This search covers 9 crystals of space group P-4m2 that contain phosphorus. The target is a maximum zone-centre phonon frequency without LO shift of 405.11 cm⁻¹, within 4.00 cm⁻¹. We run PET-OMat-S+D3(BJ) in UPET for one candidate at a time.

We already know the mean atomic mass of all candidates. The table gives it.

```
candidate   mean atomic mass (u)
GaIn5P6                     69.1
In2AsP                      83.9
AlInP2                      50.9
Al2AsP                      40.0
Ga2AsP                      61.3
Al3CuP2Se2                  45.5
Al4AsP3                     34.5
AlGaIn2P4                   56.3
ZrTiCo2P2                   53.2
```

Earlier results for crystals of space group P-4m2 that contain phosphorus show a pattern. Those with a higher mean atomic mass mostly have a lower maximum zone-centre phonon frequency without LO shift. This guides our choice.

For AlInP2, the first candidate, the maximum zone-centre phonon frequency without LO shift is 418.91 cm⁻¹.

The value is above the target. So the next crystal should have a higher mean atomic mass. ZrTiCo2P2 has 53.2 u, and it gives 403.57 cm⁻¹.

So this crystal is the one we wanted. We stop.